The aim was to find which of 16 crystals of space group Cm had a band gap of 1.9 eV, within 0.2 eV. The band gap was calculated for one candidate at a time with HSE06 in VASP 6.6.1. Relaxation of the structures had been done with PBE, ahead of the calculations listed here. Each candidate's mean atomic mass, known beforehand, is given in the table below.

| candidate | mean atomic mass (u) |
|---|---|
| Sr2Ge2As3Cl3 | 65.16 |
| Ge2BiSbTe5 | 123.78 |
| HfSiN2O | 50.12 |
| MnH4BrClO2 | 22.92 |
| HfTi3O8 | 37.51 |
| Al2Ga2InAs5 | 68.28 |
| Sc2AlGaN4 | 30.33 |
| Mg2Cd6Se5S3 | 75.88 |
| ZrHfNb2O8 | 48.63 |
| La4Lu2ScAlO12 | 58.48 |
| Sr2Pb2Bi2AsCl3 | 118.89 |
| Si2Ge3Sn5 | 86.76 |
| TaNbP2 | 83.95 |
| MgZnCd6Se5S3 | 78.45 |
| La4TeS3O4 | 70.28 |
| Ge2Sn2Te3Se | 105.56 |

Among crystals of space group Cm, earlier results had shown that the band gap was mostly smaller where the mean atomic mass was higher. The candidates were picked with this in mind.

The search began with Sr2Pb2Bi2AsCl3, which gave 0.4 eV.

Too low, so the search moved to a lower mean atomic mass, choosing Si2Ge3Sn5 at 86.76 u. It gave 0.2 eV.

Against the rule of thumb, Si2Ge3Sn5 took the result further from the target. The mean atomic mass was clearly not the only factor, and the search continued. Since the value fell short of the target, La4Lu2ScAlO12, with its lower mean atomic mass of 58.48 u, was taken next, giving 5.1 eV.

A linear estimate from the last two results pointed to a mean atomic mass of about 76.95 u. The nearest remaining candidate was Mg2Cd6Se5S3 (75.88 u), which gave 1.9 eV.

This was the crystal that was sought, and the search stopped after four runs.